The aim is to find the share of Pb replaced by Sn at which the maximum zone-centre vibration frequency of PbO2 (rutile) reaches 644.75 cm⁻¹, within 6.00 cm⁻¹. Calculations with PBEsol in VASP 6.6.1 are used to answer this. Calculations are available only at the settings 0, 25, 75 and 100 %.

The initial run is made at 0 % and gives 615.66 cm⁻¹. The result of the first run, made at an end of the range, is too low. Only settings on one side are left, and 25 % comes next, giving 647.09 cm⁻¹. This is close enough to the target of 644.75 cm⁻¹, and the search stops.